Target: an effective hole mass of 2.0 mₑ, within 0.1 mₑ. Candidates: 11 crystals of four elements. Method: r2SCAN in VASP, one candidate per run. The input structures were relaxed with PBEsol prior to this work.

Values of band gap for each candidate, from earlier calculations, are listed below.

| candidate | band gap (eV) |
|---|---|
| SiGeSn2O8 (Cmm2) | 2.15 |
| Ba3Ta2SnO9 (P-3m1) | 1.72 |
| NaLaMg4P4 (P2/m) | 1.30 |
| LaAlGa2O6 (R3) | 3.75 |
| YSc3Ga3N7 (R3m) | 1.09 |
| Zr2SiGeO8 (Pm) | 2.97 |
| Cd2HgSe2S (I-4m2) | 0.53 |
| Zr2HfGeO8 (P-4m2) | 1.54 |
| Zr2TiSiO8 (Cmm2) | 2.60 |
| ZrSi2GeO8 (I-4m2) | 2.17 |
| YScInN3 (I4mm) | 1.06 |

Earlier results for crystals of four elements show that those with a larger band gap mostly have a larger effective hole mass. This guides the choice of candidates. The first candidate is Zr2HfGeO8. Its effective hole mass comes out as 1.4 mₑ. Too low. Moving to a larger band gap, the next run is ZrSi2GeO8 (band gap 2.17 eV), with a result of 2.0 mₑ. The result matches the target, which identifies this crystal as the one sought and ends the search.